The question for Sr2HfSnO6 (P4/mmm) is at which pressure its volume per atom reaches 13.4 Å³, within 0.1 Å³. I am answering it with PBE calculations in GPAW. My runs are restricted to 0, 4, 8 and 16 GPa.

My first calculation was at 0 GPa. The result is 14.1 Å³.

The value so far was too high. Since pressure lowers the volume per atom, I moved to 8 GPa, on the side this points to, and obtained 13.4 Å³. That is close enough to the target of 13.4 Å³, and the search ends here.